Screening films that contain tin for a given electron affinity

Which of 10 films that contain tin has an electron affinity of 6.67 eV, within 0.10 eV? We answer this by calculating the electron affinity of one candidate after another with PBEsol in Quantum ESPRESSO. The mean nearest-neighbour distance of each candidate is known from earlier calculations and is listed below.

| candidate | crystal structure | film | mean nearest-neighbour distance (Å) |
|---|---|---|---|
| TiSnO4(100) | Pmn2_1 | 7.7 Å | 1.911 |
| Cd2SnO4(010) | Pbam | 14.9 Å | 2.112 |
| SnTe(001) | rock salt | 9.4 Å | 3.036 |
| Ge2SnTe2Se(11-20) | P3m1 | 8.4 Å | 2.709 |
| SnO2(001) | Pa-3 | 10.2 Å | 2.038 |
| Sn2SeS(11-20) | R-3m | 8.3 Å | 2.670 |
| ZnSnO3(0001) | R-3 | 14.0 Å | 1.993 |
| GeSnO4(001) | P2_1/c | 9.8 Å | 1.886 |
| Sn3Se2S(10-10) | P-3m1 | 10.8 Å | 2.755 |
| SnPb4TeSe4(11-20) | R3m | 4.3 Å | 2.808 |

The choice of candidates follows a trend from earlier results for films that contain tin: a larger mean nearest-neighbour distance mostly comes with a smaller electron affinity. As the first candidate, SnTe(001) has an electron affinity of 3.92 eV. This is below the target, so a crystal with a smaller mean nearest-neighbour distance is next: ZnSnO3(0001), with 1.993 Å. It gives 5.10 eV. Being below the target, the result calls for a smaller mean nearest-neighbour distance. The next candidate, GeSnO4(001) at 1.886 Å, gives 6.69 eV. This crystal is therefore the one sought, found after three runs.